The question is which of 10 crystals of space group Pmmm has a longitudinal speed of sound of 4.6 km/s, to within 0.1 km/s. Candidates are calculated one after the other with MACE-MPA-0 in MACE.

The table below lists the candidates together with their mean atomic mass, which is already known.

```
candidate    mean atomic mass (u)
TiAlCoPt                    82.22
MnFePdPt                   103.07
Co2Ni4PdPt                  81.77
MnFe2Ni2Pt3                108.66
ZrHf3PC3                    86.71
Zr3NbO8                     41.21
CoNiCu2                     61.18
FeNi2Re                     89.86
FeNiPt2                    126.17
HfGeO4                      52.52
```

Earlier work on crystals of space group Pmmm links the mean atomic mass to the longitudinal speed of sound inversely. Where the mean atomic mass is higher, the longitudinal speed of sound mostly falls. This guides the selection.

The search starts with FeNi2Re, which gives 5.4 km/s.

The result is above the target. Moving to a higher mean atomic mass leads to MnFePdPt, whose mean atomic mass is 103.07 u. The calculation gives 4.8 km/s.

Drawing a straight line through the two latest results gives a mean atomic mass of roughly 107.47 u. Among those left, MnFe2Ni2Pt3 lies nearest, at 108.66 u. It yields 4.8 km/s.

Too high a value calls for a higher mean atomic mass. The candidate FeNiPt2, with 126.17 u, is calculated next and gives 4.7 km/s.

This is the crystal that was looked for. No further candidate needs to be examined.